The following runs, performed with r2SCAN in VASP 6.6.1, seek the strain along [0001] under uniaxial stress that brings the band gap of B6O (R-3m) to 2.18 eV, with a tolerance of 0.01 eV. Calculations are available only at the following settings: -4.5, -3, -1.5 and 0 %.

The initial setting is 0 %, and the corresponding result is 2.10 eV. At the extreme setting used first, the value was too low. This leaves only the settings on one side to be tried. The run at −3 % gives 2.16 eV. The straight line defined by the last two runs meets the target at approximately −4.0 %. The next run is therefore made at −4.5 %, the nearest available setting, giving 2.18 eV. The result is within the tolerance, so no further run is needed. In total, three runs were made.